# Minimum direct gap of FeAsS (P2_1/c) as a function of biaxial strain in the (100) plane

For FeAsS (P2_1/c), the biaxial strain in the (100) plane is varied until the minimum direct gap is within 0.004 eV of 0.848 eV. All runs use PBE in VASP 6.6.1. Structure relaxation was carried out with PBEsol prior to the calculations reported here. Runs exist for -2, -1, 0, +1 and +2 % only. Other settings are not covered.

Starting value: 0.928 eV at -1 %. Too high. To find the direction, the next run is made at 0 %, giving 0.912 eV. The change was in the right direction but short of the target. At +1 %, the result is 0.883 eV. From the last two points, a straight line predicts the target at about +2.2 %. Running at +2 %, the nearest available value, gives 0.845 eV. The result matches 0.848 eV within the tolerance. The search ends after four runs.

For reference, the complete list of runs follows, ordered by time of execution.

| strain (%) | minimum direct gap (eV) |
|---|---|
| -1 | 0.928 |
| 0 | 0.912 |
| 1 | 0.883 |
| 2 | 0.845 |